### Searching crystals of three elements for a target effective hole mass

The task is to find, among 14 crystals of three elements, one with an effective hole mass of 2.69 mₑ ± 0.10 mₑ. Candidates are calculated one by one with GLLB-SC in GPAW. The geometries come from an earlier relaxation with PBEsol.

For each candidate, the band gap is already known from earlier calculations. The values follow.

| candidate | band gap (eV) |
|---|---|
| Sn2CN4 (Aea2) | 3.41 |
| NbAsO4 (Pna2_1) | 4.77 |
| Sr4TeS3 (Pm-3m) | 4.23 |
| Ba3SeS2 (P-6m2) | 4.31 |
| Si3GeO8 (Pmmm) | 6.46 |
| Al2InSb3 (Imm2) | 1.68 |
| NaCoO2 (R-3m) | 2.48 |
| TiPtGe (half-Heusler) | 1.47 |
| Tl2ICl (Amm2) | 2.73 |
| MgSnN2 (I-42d) | 2.44 |
| MgCdTe2 (R3m) | 2.41 |
| Si2Ge3Sn (I-4m2) | 0.50 |
| Ba4As2O (I4/mmm) | 1.90 |
| CdZnS2 (P-4m2) | 2.81 |

Earlier results on crystals of three elements give a trend. Where the band gap is larger, the effective hole mass is mostly larger. The choice of candidate follows it. The search starts with Al2InSb3. The result is 0.17 mₑ. This is below the target. A candidate with a larger band gap is needed, and NbAsO4 (4.77 eV) is chosen. It gives 2.64 mₑ. This is the crystal sought. The search took two runs.